I am searching for the shear strain ε_xy that brings the shortest interatomic distance of Pd (fcc) to 2.700 Å, within 0.003 Å. Each run is an LDA calculation in the unnamed plane-wave code. I can only run the calculations at 0, +0.29, +0.57, +0.86, +1.14, +1.43, +1.71 and +2 %.

Starting at 0 %, I get 2.716 Å. My starting point was already at the end of the range, and the result there was too high. That leaves only one direction to go, so the next run was +0.57 %, which gave 2.701 Å. Close enough to 2.700 Å. Search done.